Search over pressure for a chosen mean nearest-neighbour distance of TiWO5 (I4mm)

Target: a mean nearest-neighbour distance of 1.8255 Å for TiWO5 (I4mm), within 0.0020 Å. Calculations with LDA in VASP 6.6.1 search over pressure. Only the settings 0, 4, 8, 12 and 16 GPa are available for runs.

At 8 GPa, the result is 1.8147 Å. So far the result is too low, and pressure usually brings the atoms closer together. The search therefore moves to 4 GPa: 1.8268 Å.

That is close enough to 1.8255 Å, within tolerance, so no further run is made. Between runs, interpolation places exactly 1.8255 Å near 4.43 GPa.